This search covers 10 crystals of four elements. We seek an effective electron mass of 0.093 mₑ within 0.020 mₑ. Each candidate is calculated in turn with LDA in GPAW. We used structures relaxed with PBEsol.

Earlier calculations provide the following values of minimum direct gap.

```
candidate    structure  minimum direct gap (eV)
ZrHfPb2O6         I4mm                     2.53
Mg2ZnCdSe4          Pm                     1.21
Li2TaNbO6           R3                     3.49
HfSiGe4N8          R3m                     1.93
MgZn3Hg2Te6         Cm                     0.30
MgScSe2I         I-4m2                     1.54
BaZr2PbO6         Pmm2                     3.51
KCNO               R3m                     4.42
AlInCu2Te4         I-4                     0.43
ZnBeCd2Se4        Pmm2                     0.96
```

Among crystals of four elements, those with a larger minimum direct gap mostly have a larger effective electron mass, according to earlier results. The search uses this trend.

We start with MgZn3Hg2Te6. It gives 0.043 mₑ. Since this is too low, a crystal with a larger minimum direct gap is taken next: AlInCu2Te4, with a minimum direct gap of 0.43 eV, which gives 0.050 mₑ. Below the target, the search moves to a larger minimum direct gap and takes Mg2ZnCdSe4 (1.21 eV). This gives 0.112 mₑ. This crystal matches the target of 0.093 mₑ. No further candidates are needed.